To find the pressure at which GaN (wurtzite) has a change in volume per atom of -2.395 % (within 0.100 %), I did a series of PBE runs with VASP 6.6.1. The set-up only allows runs at 1.5, 3, 4.5 and 6 GPa, so I can't check any intermediate values.

A first calculation at 6 GPa came out at -3.216 %. The first run used a setting at one end of the range, and its result was too low. That leaves only the settings on one side, so I tried 3 GPa next, which gave -1.674 %. Fitting a straight line to the last two runs points to about 4.4 GPa. The run at 4.5 GPa, as close to that as the settings allow, gave -2.458 %. That falls within the tolerance, so no further runs were needed.

The table below gathers all of those runs, in the order they were made.

| pressure (GPa) | change in volume (%) |
|---|---|
| 6 | -3.216 |
| 3 | -1.674 |
| 4.5 | -2.458 |